**Strain along [0001] under uniaxial stress and the density of states near the Fermi level of HfNbO4 (R-3m)**

This section determines the strain along [0001] under uniaxial stress at which the density of states near the Fermi level of HfNbO4 (R-3m) reaches 0.890 states/eV per atom, within 0.007 states/eV per atom. The question is answered by calculations with r2SCAN in GPAW. Only the settings 0, +1.2, +2.4 and +3.6 % are accessible to calculation.

A first calculation is carried out at 0 % and returns 0.980 states/eV per atom. At the limit of the range the value obtained was higher than required. The search therefore moves inward to +1.2 %, for which the calculation gives 0.940 states/eV per atom. A straight line through the last two runs reaches the target at about +2.7 %. The nearest available setting is +2.4 %, which gives 0.893 states/eV per atom. The result is therefore close enough to the target of 0.890 states/eV per atom, and the search ends after three runs.